The strain along [001] under uniaxial stress is sought at which the mean nearest-neighbour distance of Ge5C3 (P-43m) comes to 2.102 Å (tolerance 0.001 Å). Method: PET-OMat-S in UPET. Only the settings -2, -1, 0, +1 and +2 % are available for runs.

First, at 0 %, the result is 2.100 Å. Stretching a crystal usually moves its atoms apart. With the value too low, the search moves to +1 %, which gives 2.103 Å. This lies within the tolerance. Done after two runs. Interpolated, the value 2.102 Å itself lies at about +0.67 %.